### Screening crystals that contain bismuth by band gap

Looking among 9 crystals that contain bismuth for a band gap of 2.74 eV within 0.05 eV. Band gap is calculated for one candidate at a time, with r2SCAN+D3(BJ) in GPAW. The input structures are PBE+D3(BJ) relaxed structures.

Mean atomic mass, already known, for each candidate:

```
candidate       structure  mean atomic mass (u)
Bi2TeSeS              R3m                   131
LiInBi4Sb4Te14       P2/m                   135
AuBiCl4              C2/m                    91
InBiPCl               R3m                    98
LiInBi8Te14          P2/m                   149
Bi2Sb2Se3S3           R3m                    99
LiBiBr4              C2/m                    89
Zn2BiBr               R3m                   105
Bi2S3                C2/m                   103
```

For crystals that contain bismuth, earlier results link a higher mean atomic mass mostly to a smaller band gap, which guides the next choice.

1. Start with InBiPCl. Its band gap is 0.00 eV.
2. That is too low, so the next candidate has a lower mean atomic mass: LiBiBr4, with 89 u. It gives 2.75 eV.

Done: LiBiBr4 gives 2.75 eV, in two runs.